The minimum direct gap of CaAg2S2 (P-3m1) is to be brought to 0.752 eV, within 0.020 eV. The required pressure is found by runs with WC+SOC, done in GPAW. Before these calculations, the structures had been relaxed with HSE06. Runs are possible only at 0, 5, 10 and 20 GPa.

The starting point is 0 GPa. There, 0.656 eV is found.

Too low a value was returned by the first run. That run had been made at an extreme setting. For this reason the remaining candidates all lie on one side, and 5 GPa is taken next. The result is 0.758 eV.

The tolerance is met, so no further runs are needed.

Interpolated between runs, the exact value 0.752 eV would lie at about 4.71 GPa.